The question addressed here is what thickness of a film with (101) faces gives TiCu (P4/nmm) a density of states near the Fermi level of 0.90 states/eV per atom, within 0.01 states/eV per atom. It is answered by a sequence of PBE calculations in VASP 6.6.1. Calculations are available only at the following settings: 8.3, 11.1, 13.8 and 16.6 Å.

Starting at 8.3 Å, the value obtained is 1.03 states/eV per atom. At the extreme setting used first, the value was too high. This leaves only the settings on one side to be tried. The run at 13.8 Å gives 0.83 states/eV per atom. The target thus lies between the results at 8.3 Å and 13.8 Å, so the next run is made at 11.1 Å, between the two. It gives 0.90 states/eV per atom. This lies within the tolerance around the target of 0.90 states/eV per atom, and the search ends after three runs.